This section searches 12 crystals that contain titanium for one with a formation energy of −2.933 eV/atom, to within 0.100 eV/atom. Candidates are calculated one at a time with PBEsol in the unnamed plane-wave code. Earlier calculations give the volume per atom for each candidate, as shown in the following table.

```
candidate  structure  volume per atom (Å³)
SrTiO3           R3c                 11.79
HfTiSi2       Pmc2_1                 15.68
Ti3Al2Mo3        R32                 15.36
Ti3GeC2     P6_3/mmc                 12.00
ZrTiSn2O6        R3m                 13.35
ZrTiN           Cmmm                 13.85
TiCoF6         Fm-3m                 14.34
Ti3Co2Cu      P4/mmm                 13.06
Ti3VO8            Cm                 11.63
TiTa3Ru2      P4/mmm                 15.86
TiTaC2           R3m                 13.31
HfTiSi           R3m                 18.57
```

Earlier results suggest a useful rule for crystals that contain titanium: where the volume per atom is larger, the formation energy is mostly higher as well. The search followed this rule in choosing candidates.

Starting with Ti3GeC2, the calculated formation energy is −0.948 eV/atom.

This is too high, so a crystal with a smaller volume per atom is tried next: Ti3VO8, whose volume per atom is 11.63 Å³. It gives −2.932 eV/atom.

Since this lies within the tolerance, the crystal in question is the one sought, and the search stops after two runs.